The task is to find the biaxial strain in the (100) plane at which Ni3Ru7 (Amm2) has a mean nearest-neighbour distance of 2.5934 Å, within 0.0030 Å. I use PBE calculations in VASP 6.6.1 for it. Keep in mind that the setup allows -1.6, -0.8, 0, +0.8 and +1.6 % and nothing else.

My first run is at 0 %. It gives 2.5811 Å. At this point the result is too low, and stretching a crystal usually moves its atoms apart. That points to +1.6 %, and the run there gives 2.6035 Å. A straight line through the last two results points to about +0.88 %. I run +0.8 %, the closest setting available, and it gives 2.5931 Å. This meets the target 2.5934 Å within the tolerance, so no further runs are needed.

The table below lists all the runs I describe above, in the order I ran them.

| strain (%) | mean nearest-neighbour distance (Å) |
|---|---|
| 0 | 2.5811 |
| 1.6 | 2.6035 |
| 0.8 | 2.5931 |